### Matching a wanted band gap across crystals that contain aluminium

This workflow searches 12 crystals that contain aluminium for one whose band gap equals 1.184 eV to within 0.100 eV, calculating candidates one after another with SCAN in VASP 6.6.1. The structures used here were relaxed beforehand with PBE, a separate method from the one used for the properties.

For all candidates the mean atomic mass is known in advance, as the following table shows.

| candidate | structure | mean atomic mass (u) |
|---|---|---|
| AlIn6Sb7 | Cm | 112.0 |
| AlMo6Ge | Pm-3 | 84.4 |
| KAlO2 | Fd-3m | 24.5 |
| AlIn3AsP3 | Pm | 67.4 |
| AlMo6Sn | Pm-3 | 90.2 |
| Al5GaIn6As2P10 | P1 | 56.4 |
| Li2Al2Se3S | Pm | 42.1 |
| LaYAl2O6 | R32 | 37.8 |
| Al2InAs2P | Imm2 | 58.3 |
| ScTaAl2Si2 | C2 | 56.0 |
| TaNbAl6 | C2/m | 54.5 |
| Al2InBN4 | Pmm2 | 29.5 |

Among crystals that contain aluminium, earlier results show that those with a higher mean atomic mass mostly have a smaller band gap. This guides the choice of the next candidate.

1. The first calculation, for AlMo6Sn, yields 0.000 eV.
2. The result falls short of the target, so the search moves to AlIn3AsP3, whose mean atomic mass of 67.4 u is lower. It gives 1.148 eV.

With this value the crystal meets the requirement, and no further candidates need to be calculated.